Search over pressure for Sr2TiSnO6 (Fm-3m). Target mean nearest-neighbour distance: 2.13 Å within 0.01 Å. Each run is a PBE calculation in SIESTA 5.4.2. Calculations can be done for 0, 5, 10 and 15 GPa and for no other settings.

Run 1, at 10 GPa: 2.11 Å. Current value: too low. Since pressure usually brings the atoms closer together, the search moves toward 5 GPa. The run at 5 GPa gives 2.13 Å. This is close enough. The search is complete after two runs.